We look for the pressure at which AlNi3 (Fm-3m) has a volume per atom of 10.398 Å³. A deviation of up to 0.030 Å³ is accepted. The calculations use PBEsol in VASP. Runs can be carried out at 0, 3, 6 and 12 GPa and at no other settings.

A first calculation at 0 GPa yields 10.954 Å³. The last value was too high. It is known that pressure lowers the volume per atom. We therefore try 3 GPa. With this setting the result is 10.796 Å³.

A linear estimate from the last two runs puts the target near 10.6 GPa. The closest setting that can be used is 12 GPa. The run there gives 10.386 Å³. The result lies within the tolerance. The search took three runs in total.